Task: find which of 11 sheets that contain chlorine has an ionisation energy of 8.19 eV, within 0.09 eV. The ionisation energy is calculated for one candidate at a time with rev-vdW-DF2 in VASP 6.6.1.

Earlier calculations give the band gap of each candidate:

| candidate | form | band gap (eV) |
|---|---|---|
| BeCl2 | single layer | 5.90 |
| CdSnCl4 | 2 layers | 2.91 |
| Cr3AlCl4O4 | single layer | 0.88 |
| CdCoCl4 | 2 layers | 0.37 |
| MnSnCl6 | single layer | 1.16 |
| TiNiCl6 | single layer | 1.22 |
| Ni2BrCl3 | 2 layers | 0.64 |
| NiCl2O8 | single layer | 1.47 |
| MoCl3 | 2 layers | 0.39 |
| CrClO | 2 layers | 0.63 |
| CaCl2 | 2 layers | 5.45 |

For sheets that contain chlorine, the ionisation energy is mostly higher where the band gap is larger, according to earlier results. The next candidate is chosen on this basis.

1. The search starts with TiNiCl6, whose ionisation energy comes out as 7.02 eV.
2. Next, with a larger band gap: CaCl2 (5.45 eV), giving 8.16 eV.

The search stops here, since this crystal matches 8.19 eV.